To find a crystal with a mean nearest-neighbour distance of 2.4204 Å, within 0.0300 Å, candidates from a set of 15 crystals that contain aluminium are calculated one by one. The calculations use PBEsol in GPAW 26.7.0.

The search uses the mean atomic mass of each candidate, already known and given in this table.

```
candidate                mean atomic mass (u)
Al3GaSb4 (P-43m)                        79.71
Al2Ga2BiSb3 (Pmm2)                      95.96
AlBN2 (R3m)                             16.45
Al2O3 (R-3c)                            20.39
ScAlInN3 (Imm2)                         38.13
AlIn3N4 (Pm-3m)                         53.43
Al4CdCuO8 (F-43m)                       29.42
Al2GaF9 (P4/mmm)                        24.56
AlGa3As2P2 (I2_12_12_1)                 55.99
AlBiSe3 (R3c)                           94.58
Al3CuPtRu (Pmmm)                        73.44
Al3GaS6 (R3)                            34.30
YAlO3 (I4/mcm)                          32.78
ScAlAg2 (Heusler)                       71.92
HfTi3AlN3 (P-6m2)                       48.89
```

For crystals that contain aluminium, the mean atomic mass and the mean nearest-neighbour distance have mostly risen together in earlier results. Those with a higher mean atomic mass tend to have a larger mean nearest-neighbour distance, and this guides the choice.

1. The first candidate is Al2Ga2BiSb3, and its mean nearest-neighbour distance comes out as 2.6653 Å.
2. That is above the target. The next candidate therefore has a lower mean atomic mass: Al3GaSb4, at 79.71 u, which gives 2.6571 Å.
3. To bring the result down, the search picks a crystal with a lower mean atomic mass: AlGa3As2P2 (55.99 u). It gives 2.4031 Å.

The search stops here, since this crystal is the one that was looked for.